The question: at which pressure does the lattice parameter a of Hf2Ag (I4/mmm) reach 3.179 Å, within 0.002 Å? Calculations with PBEsol in VASP answer it. Runs are available only at 0, 1.5, 3 and 6 GPa.

First run: at 1.5 GPa, the result is 3.166 Å. At this point the value is too low. A known fact helps here: pressure usually shortens the lattice parameters. It points the search toward 0 GPa. The value for 0 GPa is 3.178 Å. The target was 3.179 Å. This result lies within the tolerance, so we stop after two runs.